The aim is to find the strain along [100] under uniaxial stress at which Mg3ZnSe2S2 (I4/mmm) has a mean nearest-neighbour distance of 2.659 Å, to within 0.001 Å. Each trial setting is calculated with MACE-MPA-0 using MACE. Runs are available at 0, +0.75, +1.5 and +2.25 % and at no other settings.

The first run, at +0.75 %, gives 2.654 Å. Since the result is below the target and one run gives no direction, we add a run at +1.5 %, which yields 2.649 Å.

A straight line through the last two runs reaches the target at about 0.00 %. The nearest available setting is 0 %, which gives 2.659 Å. That is within the tolerance, and the search stops here, after three runs in total.

For reference, the runs are listed below in the order in which they were made.

| strain (%) | mean nearest-neighbour distance (Å) |
|---|---|
| 0.75 | 2.654 |
| 1.5 | 2.649 |
| 0 | 2.659 |